At which share of Hg replaced by Cd does the mean nearest-neighbour distance of HgTe (zinc blende) reach 2.8200 Å, within 0.0009 Å? Calculations with PBE+D3 in GPAW 26.7.0 are used to answer this question. Calculations are available only at the following settings: 0, 25, 50, 75 and 100 %.

An initial run is made at 0 %, and it gives 2.8336 Å. With the extreme setting of the first run giving too high a result, every remaining candidate lay on a single side of it. Of these, 25 % was tried next, and the calculation returned 2.8232 Å. Since the value is approaching the target but has not reached it, the following run is at 50 %. It returns 2.8203 Å. This meets the target within the tolerance, and three runs were needed in all.